**Determination of the pressure that yields a prescribed minimum direct gap in ScNiSb (half-Heusler)**

The aim is a minimum direct gap of 1.41 eV for ScNiSb (half-Heusler), with a tolerance of 0.01 eV. The required pressure is located by a series of LDA (VWN) calculations in FLEUR. The crystal structures had previously been relaxed with PBEsol. The settings considered here are restricted to 0, 2.5, 5, 7.5 and 10 GPa.

The first run, at 0 GPa, yields 1.30 eV. The first calculation used the setting at one end of the range and gave a value below the target. The search was accordingly restricted to the remaining side, where 2.5 GPa yielded 1.36 eV. From a straight line through the two most recent results, the target is expected at about 4.6 GPa. The run is made at 5 GPa, the nearest available setting, and gives 1.38 eV. Although the value moved toward the target, it did not reach it, and the search is continued at 7.5 GPa, which gives 1.42 eV. With this value, the target of 1.41 eV is met within the tolerance, so the search was ended after four runs. Exactly 1.41 eV is estimated, by interpolation between the runs, to lie at about 6.88 GPa.